Selecting one of the crystals of space group Cm by its effective hole mass

The problem is to find which of 12 crystals of space group Cm has an effective hole mass of 0.812 mₑ, within 0.060 mₑ. The effective hole mass is calculated with PBEsol in VASP 6.6.1, for one candidate at a time.

Earlier work has established the minimum direct gap of all candidates. The values are as follows.

```
candidate    minimum direct gap (eV)
Ag2HgSiTe3S                     0.31
MgTaVO6                         2.42
ZnCdTe2                         0.85
AlIn3B2N6                       0.67
YGaInN3                         1.80
B4SbAsP2                        0.92
Al2Se2S                         1.21
Al5In2Sb5P2                     0.41
AlGa2BP4                        1.00
ZnCdSe2                         0.77
Al2Ga3BN6                       2.97
K4AgAuBiSb                      1.17
```

For crystals of space group Cm, earlier results indicate that the effective hole mass is mostly larger where the minimum direct gap is larger. The choice of candidate is guided accordingly.

The first calculation, for MgTaVO6, yields an effective hole mass of 2.114 mₑ. The value lies above the target, which points to a crystal with a smaller minimum direct gap. For ZnCdSe2, with 0.77 eV, the result is 0.204 mₑ. From a linear estimate based on the last two results, the target should lie at a minimum direct gap of about 1.30 eV. The nearest candidate left is Al2Se2S (1.21 eV), which gives 0.798 mₑ. The value is within the tolerance of the target, and this crystal is the one sought.